Selecting among crystals that contain tin by their density

The aim is to find, among 15 crystals that contain tin, a crystal whose density is 3.067 g/cm³ to within 0.300 g/cm³. Candidates were calculated one after another using PET-OMAD-S in UPET 0.3.1. Each candidate is listed below together with its known mean atomic mass.

| candidate | mean atomic mass (u) |
|---|---|
| CdSnAsP (I2_12_12_1) | 84.25 |
| CaSnO3 (cubic perovskite) | 41.36 |
| Sn6Te5Se (P2/m) | 119.10 |
| AgAu2Sn (Cmcm) | 155.13 |
| GeSn3Te4 (R3m) | 117.39 |
| Si5Sn7 (P3m1) | 80.95 |
| Ge2SnPb2C (I-4m2) | 115.06 |
| GeSn (P3m1) | 95.67 |
| Si9SnC2 (P3) | 32.96 |
| WSnO5 (Pm) | 54.65 |
| SnPb3S4 (Pm-3m) | 108.57 |
| SiSnSe (P4/nmm) | 75.26 |
| SiSn9 (R3m) | 109.65 |
| Pt2SnPb7 (Cm) | 195.93 |
| LiNi2Sn (Heusler) | 60.76 |

The selection is guided by earlier results for crystals that contain tin: in these, a higher mean atomic mass mostly goes with a higher density.

1. The first candidate is GeSn, whose density comes out as 5.535 g/cm³.
2. To lower the result, a candidate with a lower mean atomic mass is needed. WSnO5, at 54.65 u, gives 6.653 g/cm³.
3. With WSnO5, the result departed from the target despite the rule of thumb. Other factors besides the mean atomic mass evidently play a part, and the search goes on. As the result exceeds the target, the search moves to a lower mean atomic mass. The next candidate, Si9SnC2 (32.96 u), yields 3.215 g/cm³.

This is the crystal that was looked for, and the search concludes after three runs.